Among 10 crystals of space group C2, a crystal with a band gap of 4.926 eV (tolerance 0.200 eV) is sought. Candidates are calculated one after the other with r2SCAN using VASP 6.6.1. The geometries used here had been relaxed with PBEsol.

Each candidate is listed with its mean atomic mass, which is known beforehand.

```
candidate     mean atomic mass (u)
YAlSi2O7                      25.8
MgZn2CdSi2O8                  32.3
TaNb3P4                       72.9
ScHf2AlO7                     49.2
LuScSi2O7                     35.3
HfTiSi3Ge                     63.9
Al3GaTe2Se2                   70.5
GaIn3Te2Se2                  103.4
ScGaSi2O7                     25.7
Ti2VCN2                       31.1
```

For crystals of space group C2, a smaller band gap has mostly been found together with a higher mean atomic mass in earlier results, and candidates are chosen on this basis.

The first crystal calculated is GaIn3Te2Se2, with a band gap of 0.000 eV. The value falls short of the target. Next, ScHf2AlO7 is chosen for its lower mean atomic mass (49.2 u), and 4.561 eV is obtained. As the value lies below the target, MgZn2CdSi2O8 is selected, having a lower mean atomic mass of 32.3 u. It gives 3.209 eV. With MgZn2CdSi2O8, the distance to the target increases, so the mean atomic mass cannot be the only relevant quantity. The search is carried on. Since the result is too low, a lower mean atomic mass is required. The candidate ScGaSi2O7 (25.7 u) gives 4.846 eV. This is the crystal that was sought, and the search ends after four runs.